The task is to locate the biaxial strain in the (001) plane at which Ge2SiN4 (spinel) reaches a band gap of 1.610 eV, with a tolerance of 0.008 eV. Calculations were done with LDA in CP2K. Runs are available only at -2.25, -1.5, -0.75 and 0 %.

Starting at 0 % yields 1.770 eV. Too high at the extreme setting means every candidate left lies on one side of it. The next run uses -1.5 % and returns 1.665 eV. A straight line through the last two runs reaches the target at about -2.29 %. The nearest available setting is -2.25 %, which gives 1.611 eV. That is within tolerance of the target, so the search stops here.